Which biaxial strain in the (100) plane gives Al3GaB2P6 (Cm) the wanted density

For Al3GaB2P6 (Cm), the biaxial strain in the (100) plane is sought that brings the density to 3.052 g/cm³, within 0.010 g/cm³, using PET-MAD-S 1.6 calculations in UPET 0.3.1. No setting other than -4.5, -3, -1.5 and 0 % can be run.

Run one, at 0 %: 2.864 g/cm³. The value so far is too low. Since stretching a crystal usually lowers its density, the next run uses −1.5 %, which gives 2.927 g/cm³. Drawing a straight line through the last two points puts the target near −4.5 %. At −4.5 %, the nearest available setting, the value is 3.057 g/cm³. This matches the target within the tolerance. The search ends here, after three runs.